Tuning the pressure of ZrB (rock salt) through the volume per atom

This section searches for the volume per atom at which ZrB (rock salt) has a pressure of 12.9 GPa, within 2.0 GPa. The runs use PBEsol in the unnamed plane-wave code. The data set covers 12.694, 13.075, 13.506, 13.937, 14.383 and 14.744 Å³ and no intermediate settings.

The first run, at 14.383 Å³, gives -0.1 GPa. The value so far is too low. Since a smaller volume means a higher pressure, the next run uses 13.506 Å³, which gives 11.8 GPa. Since this lies within the tolerance of the target, no further runs are needed.